# Finding the biaxial strain in its plane that sets the film height of WTeSe (single layer)

This search determines the biaxial strain in its plane that brings the film height of WTeSe (single layer) to 3.726 Å (tolerance 0.006 Å). Each run is a PBEsol calculation in the unnamed plane-wave code. Runs are available only at -2.4, -1.2, 0, +1.2 and +2.4 %.

The first run, at 0 %, gives 3.769 Å. The value exceeds the target. With a single point the direction is unknown, so the next run is at -1.2 %, giving 3.802 Å. From the last two runs, a straight line places the target at roughly +1.6 %, so the nearest available setting, +1.2 %, is run next and gives 3.738 Å. Moving on in the same direction to +2.4 % gives 3.708 Å. Between the adjacent settings +1.2 % and +2.4 % the result crosses 3.726 Å, yet neither run is within the tolerance. Of the two, +1.2 % is closer, giving 3.738 Å. A linear estimate puts the crossing at about +1.7 %.